Calculations with LDA in SIESTA show at which pressure the volume per atom of WPF (P-6m2) comes to 13.54 Å³, within 0.03 Å³. We can compute results at 0, 1, 2 and 3 GPa, and at no other setting.

The search begins at 0 GPa, with a result of 14.10 Å³. The current result is too high. Because pressure lowers the volume per atom, the search turned to 1 GPa, which gave 13.90 Å³. A linear estimate from the last two runs points to about 2.8 GPa. We run the closest setting, 3 GPa, and get 13.54 Å³. The result lies within the tolerance. No further runs are needed.